The task here is to find, among 12 crystals that contain cobalt, a crystal whose mean nearest-neighbour distance is 2.2772 Å within 0.0100 Å. Each candidate is calculated in turn with PBEsol in the unnamed code.

For every candidate we already know the mean atomic mass, as given in the following table.

```
candidate         structure  mean atomic mass (u)
ZrTi2Co2             I4/mmm                    61
HfAlCoRh               P4mm                    92
TiCoSb         half-Heusler                    76
Co3Ni2Si10             R-3m                    38
CaCoNiGe2             I-4m2                    61
CoPdSi                 Amm2                    64
ZnCoO2                P-4m2                    39
Co3PdSi2Ge2              Pm                    61
SmCoBiF              P4/nmm                   109
Al2CoCu                Cmme                    44
Hf2TiCo3SiGe2            Pm                    84
CoPdSiGe                 Pm                    67
```

Among crystals that contain cobalt, a higher mean atomic mass mostly goes with a larger mean nearest-neighbour distance, as earlier results show. This tells us which candidates to try first.

The search opens with Co3PdSi2Ge2, which gives 2.3043 Å. This is too high, so the next candidate should have a lower mean atomic mass. We take Al2CoCu, with a mean atomic mass of 44 u, and obtain 2.4805 Å. Here the rule of thumb fails, since Al2CoCu lies further from the target than before. Other factors besides the mean atomic mass play a part, and the search continues. We are above the target, so a crystal with a lower mean atomic mass comes next. For Co3Ni2Si10, with 38 u, the value is 2.2790 Å. The value for Co3Ni2Si10, 2.2790 Å, meets the target of 2.2772 Å. In total, three runs were needed.